The aim here is a maximum atomic spin moment of 3.866 μB for CrF2 (P2_1/c), accurate to 0.001 μB, and the setting to vary is the thickness of a film with (001) faces. All runs use PBE in SIESTA. It is worth stating the constraint explicitly: the only settings available for runs are 4.7, 7.1, 9.4 and 11.8 Å.

Starting at 7.1 Å, we find 3.855 μB. We are too low, but one run does not show which direction raises the value. A second run at 11.8 Å gives 3.866 μB. That meets the tolerance, and we can stop after two runs.